The aim is to find the pressure at which the mean nearest-neighbour distance of MnBi (NiAs type) comes to 2.795 Å, within 0.004 Å, using MACE-MPA-0 calculations in MACE. Calculations can be carried out only at the following settings: 0, 1.5, 3, 4.5 and 6 GPa.

The first run, at 0 GPa, gives 2.852 Å. It is known that pressure usually brings the atoms closer together. With the current value too high, the search moves to 1.5 GPa, and the run returns 2.831 Å. The last two runs, joined by a straight line, put the target near 4.1 GPa. 4.5 GPa is the closest available setting and gives 2.795 Å. The search is complete, since this value is within the tolerance.